### Tuning the density of ZrHf2Ti2N5 (Imm2) by biaxial strain in the (100) plane

We want to find the biaxial strain in the (100) plane at which ZrHf2Ti2N5 (Imm2) has a density of 9.04 g/cm³, within 0.02 g/cm³. The runs are done with PBE, using VASP. We should keep in mind that runs can only be made at the following settings: -1.6, -0.8, 0, +0.8 and +1.6 %.

Starting at 0 %, we find 9.24 g/cm³.

The value so far is too high. Since stretching a crystal usually lowers its density, the next setting should lie on the side this indicates, and so we take +0.8 %, which gives 9.14 g/cm³.

From a linear estimate based on the last two runs, the target should lie near +1.60 %. The run at +1.6 %, as close as the settings allow, gives 9.04 g/cm³.

That lies within the tolerance of the target, so the search ends here.